The task is to find the pressure that puts the volume per atom of AlAuO2 (R-3m) at 11.180 Å³, with a tolerance of 0.020 Å³. We calculate with PBE, using VASP. The available settings are 0, 1.5, 3 and 6 GPa. There are no runs at any other setting.

At 0 GPa, the result is 11.296 Å³. Current value: too high. The physics says that pressure lowers the volume per atom, so the next setting is 1.5 GPa, and it yields 11.174 Å³. This lies within the tolerance of the target, and the search is done. Exactly 11.180 Å³ lies at about 1.43 GPa, interpolated between runs.